The minimum direct gap of MgS (rock salt) was to be brought to 4.68 eV, within 0.01 eV, by choosing the uniaxial strain along z. Each run used r2SCAN in the unnamed plane-wave code. Runs were possible only at -3, -2.5, -2, -1.5, -1, -0.5 and 0 %.

A first calculation at 0 % returned 4.64 eV.

Run 1, at the end of the range, fell short of the target. The search therefore continued on the one remaining side with -1 %, which gave 4.71 eV.

A straight line through the last two runs reached the target at about -0.57 %. The nearest available setting, -0.5 %, gave 4.68 eV.

That met the target of 4.68 eV within the tolerance, which closed the search.